Calculations with PBEsol in the unnamed code determine the strain along [100] under uniaxial stress that brings the transverse strain of CaGaPt (Pnma) to 0.632 % within 0.060 %. The available settings are limited to -2, -1, +1 and +2 %.

Run 1 at +2 %: -0.593 %.

+1 % comes next, because the value is too low and a crystal that is stretched in one direction usually shrinks across it. It yields -0.305 %.

A straight line through the last two results points to about -2.3 %. The nearest setting, -2 %, gives 0.606 %.

The search is complete after three runs, as this result lies within tolerance.